### Matching a wanted elastic constant C11 among crystals of space group R-3

Using PET-OMAD-S in UPET, we calculate the elastic constant C11 of 10 crystals of space group R-3 one by one until one reaches 131.8 GPa within 9.0 GPa.

Earlier calculations give the following mean nearest-neighbour distance for the candidates:

| candidate | mean nearest-neighbour distance (Å) |
|---|---|
| Sb3Se8 | 2.5984 |
| CaSnB2O6 | 1.5472 |
| NaSbO3 | 2.0657 |
| Li2NbBiO6 | 1.9714 |
| La2ZnNiS6 | 2.4130 |
| CrIn6O12 | 1.9813 |
| CuAu5Sn6 | 2.7332 |
| ZrCu2WO6 | 1.9590 |
| CdSnF6 | 2.0130 |
| La2WS6 | 2.4780 |

Earlier results for crystals of space group R-3 show that those with a larger mean nearest-neighbour distance mostly have a lower elastic constant C11. This guides the choice. We start with CaSnB2O6. Its elastic constant C11 comes out as 257.2 GPa. Above target. The next candidate, ZrCu2WO6, has a larger mean nearest-neighbour distance of 1.9590 Å and gives 353.1 GPa. The result for ZrCu2WO6 moved away from the target, against the rule of thumb, so mean nearest-neighbour distance is not all that counts. The search continues. Since the value is too high, we pick CuAu5Sn6, whose mean nearest-neighbour distance is larger at 2.7332 Å. The result is 109.2 GPa. Linear estimate from the last two results: mean nearest-neighbour distance about 2.6615 Å. Nearest remaining: Sb3Se8, with 2.5984 Å, giving 63.5 GPa. Sb3Se8 breaks the rule of thumb, moving the result away from the target. So mean nearest-neighbour distance is not all that counts, and the search goes on. Since the value is too low, we pick La2ZnNiS6, whose mean nearest-neighbour distance is smaller at 2.4130 Å. The result is 126.8 GPa. This is the crystal that was looked for, and the search ends.